**Solution: a crystal among crystals of four elements with a set band gap**

Among 15 crystals of four elements, we look for one with a band gap within 0.200 eV of 4.647 eV. Calculations with B3LYP in VASP are run for one candidate at a time. Before these calculations, the structures had been relaxed with PBEsol.

We already know the mean atomic mass of each candidate. The values are these:

| candidate | mean atomic mass (u) |
|---|---|
| ZrHf2SnO8 (Pmmm) | 57.9 |
| Na2LiY3S6 (C2/m) | 42.7 |
| AlSbAsP (Pmn2_1) | 63.7 |
| Ba2ZrTiO6 (P4mm) | 51.0 |
| La2ScInO6 (Fm-3m) | 53.4 |
| ZrHfPb2O6 (Pmm2) | 78.0 |
| TaNb3Bi2As2 (Cm) | 128.4 |
| RbPbI2Br (Pmmm) | 125.3 |
| LuAlIn2O6 (R3) | 52.8 |
| TaNb3As2P2 (Cm) | 83.9 |
| Hf2TiSnO8 (Immm) | 54.3 |
| ZrHfTi2O8 (Pm) | 41.1 |
| Al2GaInO6 (R3) | 33.5 |
| BaTi2SnO6 (Amm2) | 44.8 |
| ScGaInN3 (Imm2) | 45.3 |

For crystals of four elements, earlier results show that mean atomic mass and band gap mostly move in opposite directions: a higher mean atomic mass usually means a smaller band gap. The choice follows from this. First, BaTi2SnO6 is calculated. The result is 2.703 eV. Since the value is too low, we choose ZrHfTi2O8, whose mean atomic mass is lower, at 41.1 u. Its result is 4.606 eV. This crystal meets the target of 4.647 eV within the tolerance, so it is the one we wanted.